The aim is to find the share of Sb replaced by Bi that brings the volume per atom of ScSb (rock salt) to 24.967 Å³ within 0.090 Å³, using PBEsol calculations performed in VASP 6.6.1. The available runs are restricted to the settings 0, 25, 50, 75 and 100 %.

At 100 %, the first run yields 26.241 Å³. Because the initial run was made at the extreme setting and its value was too high, the search could continue in one direction only. At 75 % the value is 25.802 Å³. The last two results, joined by a straight line, reach the target at roughly 27 %. At 25 %, the nearest available setting, the result is 24.940 Å³. The value is within the tolerance of the target, so the search stops here, after three runs in total.